Finding a crystal with a set band gap among crystals of three elements

We search 9 crystals of three elements for a band gap of 2.3 eV within 0.1 eV, calculating each candidate separately with PBE+D3 in Quantum ESPRESSO 7.5. Before these calculations, we relax all crystal structures with r2SCAN+D3(BJ).

The mean atomic mass is available in advance for every candidate and appears in the table below.

| candidate | mean atomic mass (u) |
|---|---|
| As4SeS (P-3m1) | 68 |
| Bi2Sb4Te9 (P-3m1) | 137 |
| ZnSnO2 (P4/nmm) | 54 |
| Sb4Te5Se (C2/m) | 120 |
| CdSn3O4 (Pmm2) | 67 |
| AlB7N8 (P-6m2) | 13 |
| Sb4SeS (P-3m1) | 100 |
| MgSnO2 (P4/nmm) | 44 |
| Bi2Te2Se (R-3m) | 150 |

Earlier results for crystals of three elements show that those with a higher mean atomic mass mostly have a smaller band gap. This guides the choice among the candidates. We start with ZnSnO2, whose band gap comes out as 1.3 eV. The result falls short of the target. We pick AlB7N8, with a lower mean atomic mass of 13 u, and obtain 2.3 eV. This is the crystal the search looks for, so the search stops.